**Screening crystals that contain tin for a target volume per atom**

The question here is which of 10 crystals that contain tin has a volume per atom of 26.88 Å³, within 0.80 Å³, where the volume per atom is calculated with RPBE+D4 in VASP one candidate at a time.

The following table lists the mean atomic mass of all candidates, which is already available.

| candidate | structure | mean atomic mass (u) |
|---|---|---|
| CsSnI3 | cubic perovskite | 126 |
| SnO2 | rutile | 50 |
| SnSe | rock salt | 99 |
| SnO2 | fluorite | 50 |
| SnO2 | Pa-3 | 50 |
| AlSn | WC type | 73 |
| SnSe2 | CdI2 type | 92 |
| SnTe | rock salt | 123 |
| Sr3SnO | Pm-3m | 80 |
| SnTe | CsCl type | 123 |

To pick candidates, we rely on what earlier results for crystals that contain tin show: those with a higher mean atomic mass mostly also have a larger volume per atom.

1. A first calculation for SnO2 (Pa-3) gives a volume per atom of 11.30 Å³.
2. Because the result is too low, we choose SnSe2 next, whose mean atomic mass of 92 u is higher. Its value is 24.73 Å³.
3. The linear estimate from the last two results is a mean atomic mass of about 99 u, so we take SnSe, whose mean atomic mass of 99 u is nearest among those left. It gives 26.29 Å³.

This crystal meets the tolerance, and the search closes after three runs.